Our question is at what pressure the volume per atom of ZnSe2C2 (Pc) reaches 14.54 Å³, allowing a tolerance of 0.08 Å³. To answer it, we run calculations with LDA in CP2K 2026.2. Only 0, 2, 4, 6 and 8 GPa are available as settings for the runs, and any answer must be chosen from among them.

A first run at 0 GPa gives us 14.79 Å³.

Because the current value is too high, we need to push it the other way. Here a basic physical fact helps: pressure lowers the volume per atom. Following it, we choose 4 GPa and obtain 14.03 Å³.

Using a straight line through the last two points, we estimate that the target lies at about 1.3 GPa. The run at 2 GPa, the nearest available setting, yields 14.38 Å³.

No setting hits the target 14.54 Å³ within the tolerance. It lies between the results for 0 GPa and 2 GPa, two neighbouring settings, and 2 GPa is the nearer of them, with 14.38 Å³. A straight line between those two results would meet the target at about 1.2 GPa.